Our target is a band gap of 2.184 eV for SrS (rock salt), within 0.007 eV. We vary the share of Sr replaced by Ca and calculate each setting with PBEsol in Quantum ESPRESSO. Here the calculation accepts only a few settings, namely 0, 25, 50, 75 and 100 %.

The first run, at 0 %, gives 2.295 eV. Our first choice is the setting at one end of the range, and the result is too high. Only one side is left to search. We continue with 25 %, which gives 2.260 eV. We fit a straight line to the last two runs and read off about 79 %. The run at 75 %, nearest to that, gives 2.185 eV. This result meets the target within the tolerance, and the search ends.